The target is a minimum direct gap of 4.110 eV, with a tolerance of 0.300 eV, and the candidates are 15 crystals with the cubic perovskite structure. Their minimum direct gap is calculated one by one with HSE06@PBE in GPAW. Before these calculations, the structures were relaxed with a different method, PBE.

For all candidates the mean atomic mass is available in advance, as shown below.

```
candidate  mean atomic mass (u)
PbZrO3                       69
CaZrO3                       36
RbCdF3                       51
RbZnF3                       42
RbMgF3                       33
KCdF3                        42
MgHfO3                       50
BaAgF3                       60
CsCaF3                       46
SrHfO3                       63
CsSrI3                      120
HfPbO3                       87
CsSnI3                      126
RbHgF3                       69
MgTlH3                       46
```

The choice was guided by a trend seen in earlier results for crystals with the cubic perovskite structure, namely that a higher mean atomic mass mostly comes with a smaller minimum direct gap.

For RbMgF3, the first candidate, the minimum direct gap is 9.285 eV. As this is above the target, the next candidate is HfPbO3, whose mean atomic mass of 87 u is higher. Its calculation yields 3.520 eV. This is too low, so a crystal with a lower mean atomic mass is tried next: PbZrO3, whose mean atomic mass is 69 u. It gives 3.478 eV. For PbZrO3, the value moved away from the target rather than towards it. The mean atomic mass therefore does not determine the outcome on its own, and the search goes on. With the result too low, BaAgF3 is chosen next for its lower mean atomic mass of 60 u. It gives 4.080 eV. This crystal therefore meets the target of 4.110 eV, and no further candidates need to be examined.